# Finding the strain along [111] under uniaxial stress at which AlNi (CsCl type) reaches a chosen Drude plasma energy

Using the unnamed code with PBEsol, several runs were made to find the strain along [111] under uniaxial stress at which AlNi (CsCl type) has a Drude plasma energy of 7.16 eV, allowing a difference of 0.01 eV. Calculations can only be carried out at the following settings: -1.5, 0, +1.5 and +3 %.

At 0 %, the first calculation gives 7.24 eV. The value is above the target. Since a single run does not show the direction, a second run at +1.5 % is needed, and it gives 7.16 eV. The result is within the tolerance, so the search is complete after two runs.